The question here is which of 11 crystals that contain germanium has a band gap of 1.82 eV, within 0.10 eV. The band gap is calculated with RPBE in SIESTA 5.4.2, one candidate at a time. All crystal structures were first relaxed with PBEsol, and the calculations were then done on those structures.

Before the search, we already know the mean atomic mass of each candidate, as listed below.

| candidate | structure | mean atomic mass (u) |
|---|---|---|
| Hf2GeSnO8 | I-4m2 | 56.4 |
| ZnGeN2 | P2_1/c | 41.5 |
| Si2Ge3Sn | I-4m2 | 65.5 |
| GeTe | R3m | 100.1 |
| ZrHfGeN | R3m | 89.1 |
| ZrHf2GeO8 | Pmm2 | 54.1 |
| Si2Ge2PbC | P3m1 | 70.1 |
| HfTiGe2O6 | I4mm | 46.8 |
| Si8GeSn3 | Cm | 54.5 |
| Si2GeO6 | C222 | 25.0 |
| WGe2 | I4/mmm | 109.7 |

We rely on a trend seen in earlier results for crystals that contain germanium. Those with a higher mean atomic mass mostly have a smaller band gap.

Starting with WGe2, we obtain 0.00 eV.

Since the value falls short of the target, Si2Ge2PbC was taken next because of its lower mean atomic mass of 70.1 u. The result is 0.00 eV.

The value lies below the target. The next candidate, ZnGeN2, has a lower mean atomic mass of 41.5 u and yields 1.81 eV.

This is the crystal we were looking for, and the search ends here.